The question for this entry: at which biaxial strain in the (001) plane does the volume per atom of ZrHf2NbO8 (Pmm2) reach 10.97 Å³, within 0.03 Å³? We answer it with PET-OMAD-S calculations in UPET. The setup allows runs at -2, -1, 0, +1 and +2 % and at nothing in between.

A first calculation at 0 % yields 10.78 Å³.

Our last value was too low, and since stretching a crystal usually gives it more volume, we know where to look next. The run at +1 % gives 10.95 Å³.

That is within the tolerance, so the search ends here.